For Si7Ge (Cmm2), the thickness of a hydrogen-capped film with (010) faces is sought at which the minimum direct gap comes to 1.12 eV, with a tolerance of 0.05 eV. Each run uses GLLB-SC as implemented in GPAW. Geometries were taken from a prior relaxation with PBE. The available runs are restricted to the settings 4.7, 9.5, 14.2 and 19 Å.

The initial run is made at 4.7 Å and gives 2.51 eV. Because the initial run was made at the extreme setting and its value was too high, the search could continue in one direction only. At 14.2 Å the value is 1.15 eV. The result agrees with the target of 1.12 eV within the tolerance, so no further run is needed.